We look among 11 crystals that contain nitrogen for one whose maximum atomic spin moment equals 1.87 μB to within 0.20 μB. Each candidate in turn receives a PBE+U calculation in VASP 6.6.1.

Previous calculations provide the volume per atom of all candidates, and the following table summarizes them.

\begin{tabular}{lrr}
\hline
candidate & structure & volume per atom (Å³) \\
\hline
Mg2CrNO6 & Cmcm & 11.6 \\
Ca5Fe4NO13 & Pm & 12.5 \\
GdSiNO2 & P6\_3/mcm & 14.1 \\
BaFe2N2O8 & P1 & 11.5 \\
LiEu4B3N6 & Im-3m & 14.7 \\
Mn3NF12 & Im-3m & 14.0 \\
EuYSi4N7 & P6\_3mc & 12.0 \\
Ni2N2O7 & C2/m & 9.5 \\
Eu2BIN2 & P2\_1/m & 24.1 \\
Eu3Si6N4O9 & P3 & 13.5 \\
Gd2Si3N4O3 & P-42\_1m & 12.3 \\
\hline
\end{tabular}

Earlier calculations on crystals that contain nitrogen reveal a trend: the crystals with a larger volume per atom mostly show a larger maximum atomic spin moment as well. The search follows this trend.

1. We take GdSiNO2 first and obtain a maximum atomic spin moment of 6.85 μB.
2. The value lies above the target. We therefore choose Ni2N2O7, with a smaller volume per atom of 9.5 Å³, and obtain 1.80 μB.

The crystal therefore satisfies the condition, and the search stops here.